To find the biaxial strain in the (0001) plane at which GeBi2Sb2Te7 (P-3m1) had a mean nearest-neighbour distance of 3.0367 Å, within 0.0020 Å, a series of rev-vdW-DF2 calculations was run in VASP. The calculations were restricted to the settings -3.6, -2.4, -1.2 and 0 %, and no other values were accessible.

Starting at 0 %, the first result was 3.0606 Å. The value so far was too high. Since stretching a crystal usually moves its atoms apart, the next run used −2.4 %, which gave 3.0362 Å.

Since this fell within the tolerance, the search stopped after two runs. According to an interpolation between the runs, exactly 3.0367 Å corresponded to about −2.35 %.